Finding a suitable transverse speed of sound among crystals of space group R3

This example shows how to search 10 crystals of space group R3 for a transverse speed of sound of 3.30 km/s, to within 0.03 km/s, by calculating the transverse speed of sound of one candidate at a time with rigid-ion Morse in LAMMPS. The mean atomic mass is already known for all the candidates. It is listed below.

| candidate | mean atomic mass (u) |
|---|---|
| Ti2AlCuO6 | 28.23 |
| Mg2TiSnO6 | 31.12 |
| Mg2ZrTiO6 | 28.37 |
| Mg2ZrSiO6 | 26.39 |
| SrTiFe2O6 | 34.32 |
| BaFe2SnO6 | 46.37 |
| ScAlO3 | 23.99 |
| Zn4Si3GeO12 | 30.52 |
| ZrTiCo2O6 | 35.30 |
| Ti2CoNiO6 | 30.94 |

In earlier results for crystals of space group R3, the mean atomic mass and the transverse speed of sound mostly move in opposite directions, with a higher mean atomic mass going with a lower transverse speed of sound. This tells us which candidate to pick.

The search starts with Mg2ZrSiO6, for which we obtain 4.22 km/s. The result is above the target, so the next candidate should have a higher mean atomic mass. We choose SrTiFe2O6, with 34.32 u, and get 3.89 km/s. That is too high, so we pick a crystal with a higher mean atomic mass: BaFe2SnO6, whose mean atomic mass is 46.37 u. It gives 3.28 km/s. This lies within the tolerance, so we have found our crystal after three runs.